To find the biaxial strain in the (010) plane at which GaIn3Te2Se2 (F222) has a volume per atom of 29.813 Å³ (within 0.060 Å³), I ran PBE calculations in VASP. The set of possible settings is fixed: -1.5, -0.75, 0, +0.75 and +1.5 %.

Starting at 0 %, the result is 30.431 Å³.

So far the value is too high. The next setting follows from the fact that stretching a crystal usually gives it more volume, which points to −0.75 %. Its result is 30.125 Å³.

Drawing a straight line through the last two results gives roughly −1.51 %. The next run is at −1.5 %, the nearest available setting, and gives 29.818 Å³.

That is within the tolerance, so the search stops here.